The aim is a band gap of 0.635 eV for AlIn3As2P2 (Cm), within 0.006 eV, and the biaxial strain in the (001) plane needed for it is determined by calculation (PW91, ABINIT). Prior to these calculations, all structures were relaxed with PBEsol. Runs are possible at -2, -1, 0, +1 and +2 % and at no other settings.

A first run was made at 0 %, giving 0.613 eV. As the value is too low and the direction could not yet be judged, a second run was carried out at -2 %. A value of 0.652 eV was obtained. A straight line through the last two runs reaches the target at about -1.1 %. The nearest available setting, -1 %, was run next and gave 0.638 eV. As the target is reached within the tolerance, the search is stopped. Three runs were made in all.

The runs reported so far are collected in the following table, in the order in which they were made.

| strain (%) | band gap (eV) |
|---|---|
| 0 | 0.613 |
| -2 | 0.652 |
| -1 | 0.638 |